For Sr2NbAlO6 (P4/mmm), the share of Sr replaced by Ba is to be found at which the lattice parameter c equals 8.09 Å to within 0.01 Å. The question is answered by calculations with SevenNet-l3i5, using SevenNet. No settings other than 0, 25, 50, 75 and 100 % were considered in the calculations.

The search is started at 25 %, where 7.93 Å is obtained. The result lies below the target. To find the direction, a second run is performed at 75 %, which yields 8.04 Å. A straight line through the last two runs reaches the target at about 98 %. The nearest available setting is 100 %, which gives 8.09 Å. The target 8.09 Å is thereby reached within the tolerance, and no further runs were made.